Calculations with r2SCAN in GPAW 26.7.0 are used to identify which of 15 silicon vacancies in crystals that contain germanium reaches a defect formation energy of 3.1 eV, within 0.1 eV, by taking the candidates one at a time.

Each candidate's maximum shift of a host atom is available from earlier calculations, and the table that follows sets these values side by side.

```
candidate,crystal structure,defect,max. shift of a host atom (Å)
Si2GeSn,P3m1,"Si vacancy (next to 1 Ge and 3 Sn), cell of 35 atoms",0.345
Si11Ge,Pmm2,"Si vacancy (site 5 of 7), cell of 23 atoms",0.324
SiGe2,C2/m,"Si vacancy (next to 4 Ge), cell of 23 atoms",0.354
Si7Ge3,C2,"Si vacancy (site 3 of 4), cell of 29 atoms",0.282
Si5GeSn2,P-42m,"Si vacancy (next to 1 Ge, 1 Si and 2 Sn), cell of 31 atoms",0.442
SiGeSn,P3m1,"Si vacancy (next to 3 Si and 1 Sn), cell of 23 atoms",1.999
Si4Ge3,Cm,"Si vacancy (site 2 of 8), cell of 27 atoms",0.233
Si2GeSnO8,Cmm2,"Si vacancy (site 1 of 2), cell of 23 atoms",0.164
SiGe5,P-3m1,"Si vacancy, cell of 35 atoms",0.373
Li2Ga2SiGe,P-4m2,"Si vacancy, cell of 23 atoms",2.121
Si3Ge,Pm,"Si vacancy (site 9 of 9), cell of 23 atoms",0.319
Si7Ge,P-43m,"Si vacancy (next to 4 Si), cell of 31 atoms",0.428
Si10Ge12SnPb,P1,"Si vacancy (site 5 of 10), cell of 23 atoms",0.453
WMo3Si4Ge4,P4mm,"Si vacancy (next to 4 Ge, 5 Mo and 1 Si), cell of 23 atoms",0.151
Si4GeC3,Amm2,"Si vacancy (next to 3 C), cell of 31 atoms",1.827
```

Among silicon vacancies in crystals that contain germanium, a larger maximum shift of a host atom has mostly gone together with a lower defect formation energy in earlier results, and the search uses this to decide which candidate to try.

For the first candidate, the Si vacancy in SiGeSn, the defect formation energy is found to be 1.8 eV. The result falls short of the target. We therefore choose the Si vacancy in Si4GeC3, with its smaller maximum shift of a host atom of 1.827 Å, and the calculation gives -0.6 eV. With the Si vacancy in Si4GeC3, the value moved away from the target rather than toward it. This shows that the maximum shift of a host atom is not the only factor, and the search goes on. Since the value lies below the target, we turn to a crystal with a smaller maximum shift of a host atom, namely the Si vacancy in Si10Ge12SnPb with 0.453 Å, and obtain 2.6 eV. From the last two points, a straight line reaches the target at a maximum shift of a host atom of about 0.238 Å. We therefore calculate the Si vacancy in Si4Ge3, whose maximum shift of a host atom of 0.233 Å is closest, and obtain 3.1 eV. This is within the tolerance around the target of 3.1 eV, so the crystal sought has been found.